# Effect of strain along [0001] under uniaxial stress on the band gap of La2O3 (P-3m1)

The strain along [0001] under uniaxial stress is varied until the calculated band gap of La2O3 (P-3m1) comes within 0.01 eV of 4.21 eV. All runs use r2SCAN+D3(BJ) in VASP 6.6.1. These calculations used structures relaxed in advance with PBE. Calculations can be carried out only at the following settings: -2, -1, 0, +1 and +2 %.

At 0 %, the first run yields 4.24 eV. The result exceeds the target, but one run does not indicate the direction of change. A second run at -2 % gives 4.16 eV. Drawing a straight line through the two latest results gives about -0.8 % for the target. The run is made at -1 %, the nearest available setting, and yields 4.20 eV. This result lies within the tolerance, and the search ended.

The table below lists each run in the sequence in which it was performed.

\begin{tabular}{lr}
\hline
strain (\%) & band gap (eV) \\
\hline
0 & 4.24 \\
-2 & 4.16 \\
-1 & 4.20 \\
\hline
\end{tabular}